# Pressure needed for a given lattice parameter c in Nb6PbS16 (Amm2)

Target: a lattice parameter c of 17.10 Å ± 0.03 Å for Nb6PbS16 (Amm2). Setting varied: pressure. Method: PET-OMat-S, run in UPET. Only the settings 0, 1, 2 and 4 GPa are available for runs.

A first run at 0 GPa yields 17.73 Å. The result so far is too high. As pressure usually shortens the lattice parameters, the search moves to 2 GPa, which yields 17.39 Å.

A straight line through the last two runs reaches the target at about 3.7 GPa. The nearest available setting is 4 GPa, which gives 17.12 Å. The target 17.10 Å is met within the tolerance, and the search ends.

Every run made so far is collected below, earliest first.

```
pressure (GPa)  c (Å)
0               17.73
2               17.39
4               17.12
```